Search for a target volume per atom among crystals of space group P4/mmm

The search seeks, among 11 crystals of space group P4/mmm, one with a volume per atom of 19.35 Å³ to within 1.00 Å³, calculating each candidate in turn with PBE in VASP. For each candidate the mean atomic mass is known beforehand:

| candidate | mean atomic mass (u) |
|---|---|
| Hf2WS2 | 120.99 |
| KHgF2 | 69.42 |
| ZrAgO4 | 43.85 |
| In2SbSe3 | 98.05 |
| Mg5CdS6 | 35.52 |
| Tl2F | 142.59 |
| ScGaS | 48.91 |
| Ag2IBr | 105.64 |
| Cs2BN2 | 60.93 |
| Mg2BeS5 | 27.24 |
| GaWTe3 | 127.27 |

Among crystals of space group P4/mmm, a higher mean atomic mass has mostly gone with a larger volume per atom in earlier results. The choice of candidates follows this rule.

Starting with Cs2BN2, the result is 34.42 Å³.

The value is too high. Mg2BeS5 is calculated next, because its mean atomic mass of 27.24 u is lower. The result is 17.07 Å³.

The last two results, joined by a straight line, point to a mean atomic mass near 31.67 u. Among those left, Mg5CdS6 at 35.52 u is closest, and it gives 18.46 Å³.

This crystal meets the criterion, and the search concludes after three runs.